### Minimum direct gap of BN (P6_3/mmc) as a function of biaxial strain in the (0001) plane

This section determines the biaxial strain in the (0001) plane at which the minimum direct gap of BN (P6_3/mmc) reaches 4.690 eV, within 0.020 eV, using HSE03 calculations in the unnamed code. All structures had been relaxed with rVV10 prior to the calculations reported here. Calculations are available only at the settings 0, +1.2, +2.4 and +3.6 %.

Starting at +1.2 %, the calculation returns 4.589 eV. As the value falls short of the target and the direction of change is not yet known, a further run at +2.4 % is made. It yields 4.487 eV.

The last two runs, joined by a straight line, point to roughly 0.0 %. At 0 %, the closest setting that can be used, the result is 4.690 eV. The target of 4.690 eV is thereby met within the tolerance, and the search ends after three runs.